To find which of 13 crystals that contain selenium reaches a band gap of 0.582 eV (within 0.050 eV), candidates were run one by one with TM in VASP 6.6.1. Structures used here had been relaxed beforehand with HSE06+D3. For guidance, the table gives the already known mean atomic mass of every candidate.

| candidate | structure | mean atomic mass (u) |
|---|---|---|
| Mg2Al2Se5 | P-3m1 | 55.3 |
| GaSe | P-6m2 | 74.3 |
| InSe | P6_3/mmc | 96.9 |
| Al2Cd2Se5 | P-3m1 | 74.8 |
| In2Se3 | P-3m1 | 93.3 |
| BiSbTe2Se | P2/m | 133.0 |
| Bi6Te3Se4S2 | Cm | 134.4 |
| Bi3SbTe4Se2 | Pm | 141.7 |
| Bi6Te3Se4S2 | P-1 | 134.4 |
| Ca2Al2Se5 | P-3m1 | 58.8 |
| Ga4Se3S | Pm | 68.5 |
| Bi2Te2Se | R-3m | 150.4 |
| AlIn2Se3 | P1 | 82.3 |

Guided by earlier results for crystals that contain selenium, where a higher mean atomic mass mostly came with a smaller band gap, the search picks candidates accordingly. Starting with In2Se3 gives a band gap of 0.293 eV. Since the result falls short, GaSe is chosen for its lower mean atomic mass of 74.3 u. Result: 1.300 eV. Linear estimate from the last two results: a mean atomic mass of about 87.8 u. The closest candidate left is AlIn2Se3, at 82.3 u, which yields 1.285 eV. Search status: closed without a match. Based on the results so far and the rule guiding the search, the wanted crystal should have a mean atomic mass between 82.3 u and 93.3 u. None of the untried candidates falls in that range. The closest result was that of In2Se3, at 0.293 eV.